Calculations at the LDA level with FLEUR were used to find the biaxial strain in the (0001) plane for which the band gap of SiGe3O8 (R-3) equals 1.787 eV to within 0.040 eV. The crystal structures had been relaxed beforehand with PBEsol. Only the settings -2.4, -1.2, 0, +1.2 and +2.4 % could be sampled in the calculations.

The first calculation, performed at +1.2 %, yielded 1.468 eV. The first result is below the target, so a second point at −1.2 % was calculated to find the direction of change. A value of 1.815 eV was obtained.

Agreement within the tolerance was thereby reached after two runs, and the search was ended. Exactly 1.787 eV would be reached at approximately −1.01 %, as estimated by interpolation between the runs.